# A target mean nearest-neighbour distance among crystals that contain palladium

Which of 13 crystals that contain palladium has a mean nearest-neighbour distance of 2.628 Å, within 0.010 Å, is determined by calculating the mean nearest-neighbour distance for one candidate at a time with PBEsol in SIESTA 5.4.2. Known values of mean atomic mass for all candidates are given in the following table.

| candidate | mean atomic mass (u) |
|---|---|
| Ti2Pd (P4/nmm) | 67 |
| ZrAlPd2 (Heusler) | 83 |
| NiAg2Pd (Pmmm) | 95 |
| Li3Fe3PdO8 (R-3m) | 28 |
| InAu2PdSn4 (P2/m) | 136 |
| MnFeNiPd (Pmmm) | 69 |
| TiPdSi4 (Amm2) | 44 |
| In2Pd2Bi (P3m1) | 130 |
| FeCo2Pd5 (Pm) | 88 |
| NiPdGe2 (Pmn2_1) | 78 |
| AuPd3 (I4/mmm) | 129 |
| Ni3Ag2PdSn2 (Pm) | 92 |
| Ti3Pd5 (P4/mmm) | 84 |

For crystals that contain palladium, earlier results indicate that the mean nearest-neighbour distance is mostly larger where the mean atomic mass is higher. Candidates are chosen accordingly. The search starts with In2Pd2Bi, which gives 2.771 Å. A lower mean atomic mass is sought because the last value is too high. The candidate NiAg2Pd (95 u) is taken and gives 2.706 Å. By linear estimate, the target corresponds to a mean atomic mass of about 53 u. The next candidate is therefore TiPdSi4, whose mean atomic mass is 44 u. It gives 2.547 Å. A linear estimate from the last two results places the target at a mean atomic mass near 70 u. The closest remaining candidate is MnFeNiPd, at 69 u, which yields 2.574 Å. As the last value lies below the target, NiPdGe2, with a higher mean atomic mass of 78 u, follows. It yields 2.417 Å. A step away from the target is seen for NiPdGe2, against the rule of thumb. The mean atomic mass is thus not all that matters. The search is resumed. With the result too low, Ni3Ag2PdSn2 is calculated next, as its mean atomic mass of 92 u is higher. The value obtained is 2.633 Å. This crystal is therefore the one sought, and the search ends after six runs.